The objective is a mean nearest-neighbour distance of 2.1972 Å for ZrTaNb4N6 (P3m1), to within 0.0020 Å, by adjusting the biaxial strain in the (0001) plane. Each run is a PET-MAD-S 1.6 calculation in UPET. Only the following settings can be evaluated: -1.5, -0.75, 0, +0.75 and +1.5 %.

The search begins at 0 %, which gives 2.2066 Å. The value so far is too high. Since stretching a crystal usually moves its atoms apart, the next run uses -0.75 %, which gives 2.1982 Å. This satisfies the tolerance, and the search is concluded.